## Looking for the strain along [100] under uniaxial stress that gives W2MoSi6 (C2/m) the wanted uniaxial stress

We want the uniaxial stress of W2MoSi6 (C2/m) at -3.8 GPa, within 0.8 GPa, and need the strain along [100] under uniaxial stress that gets us there. Method: PBEsol, program: VASP. The available settings are limited to -1.5, -0.75, +0.75 and +1.5 %, and the answer must be sought among these.

Starting point -1.5 %, result -7.9 GPa.

The value so far is too low. Since more stretching needs more tensile stress, the next run uses +0.75 %, which gives 3.7 GPa.

The linear estimate says about -0.70 %. We ran the nearest available setting, -0.75 %, and got -3.9 GPa.

Close enough to -3.8 GPa, so we're done.